The biaxial strain in the (100) plane required for a chosen Fermi velocity in HfTiGe2 (Cmmm)

In this exercise, the biaxial strain in the (100) plane is varied until the Fermi velocity of HfTiGe2 (Cmmm) equals 4.14 ×10⁵ m/s within 0.01 ×10⁵ m/s. The values are calculated with PW91 using SIESTA. The geometries were not optimized anew: they had been relaxed beforehand with PBEsol. The admissible settings for a run are 0, +0.75, +1.5 and +2.25 %. No other values can be treated.

At +0.75 %, the initial run gives 4.00 ×10⁵ m/s. Because the value is too low and its dependence on the setting is not yet known, a second run follows at +1.5 %. It gives 4.07 ×10⁵ m/s.

Drawing a straight line through the two most recent points, we expect the target at roughly +2.25 %. The closest setting we can use is +2.25 %. It gives 4.14 ×10⁵ m/s. This lies within the tolerance of the target, and the search ends here after three runs.